**Finding the pressure that gives Ba2FePbO6 (Fm-3m) a target change in volume per atom**

We search for the pressure that brings the change in volume per atom of Ba2FePbO6 (Fm-3m) to -3.82 % ± 0.20 %. All runs use r2SCAN in VASP 6.6.1. The choice of setting is limited to 3, 6, 9 and 12 GPa.

We start at 12 GPa. The result is -6.94 %. The first run was at an end of the available range, and the result came out too low. This leaves settings on one side only. The next choice is 9 GPa, which gives -5.45 %. A straight line through the last two runs reaches the target at about 5.7 GPa. The nearest available setting is 6 GPa. It gives -3.81 %. This value is within the tolerance of the target. The search took three runs in total.